## Finding the pressure that gives CaIrS2O (Cmcm) a chosen density

The aim here is to find the pressure at which the density of CaIrS2O (Cmcm) reaches 6.426 g/cm³, to within 0.030 g/cm³. This was done with calculations using PBE in VASP. In practice, runs were possible at the following settings and no others: 0, 2.5, 5, 7.5 and 10 GPa.

I started at 10 GPa, which gives 6.892 g/cm³. It is known that pressure raises the density. As the result up to this point was too high, this pointed towards 5 GPa, which gave 6.597 g/cm³. A linear estimate from the last two runs puts the target at roughly 2.1 GPa, so the next run was at 2.5 GPa, the closest setting available. It gives 6.428 g/cm³. This is close enough to 6.426 g/cm³ to meet the tolerance, and so the search ended.